This study addressed the biaxial strain in the (0001) plane required for a strain normal to the plane of 1.060 % in CsVBr3 (P6_3/mmc), within 0.090 %. The strain normal to the plane was calculated with PBEsol using GPAW. Only the settings -3, -1.5, +1.5 and +3 % were available for the calculations.

At +3 %, the initial run resulted in -0.792 %. The result was too low, so the next setting was taken on the side indicated by the relation that a crystal that is stretched in a plane usually gets thinner across it. -1.5 % was then calculated, giving 0.483 %. Drawing a straight line through the last two points gave an estimate of about -3.5 %. The nearest available setting was -3 %, which gave 1.028 %. This value fell within the tolerance, so the search was concluded after three runs.

Each run reported above appears in the table below, listed in the order in which it was made.

```
strain (%)  normal strain (%)
3                      -0.792
-1.5                    0.483
-3                      1.028
```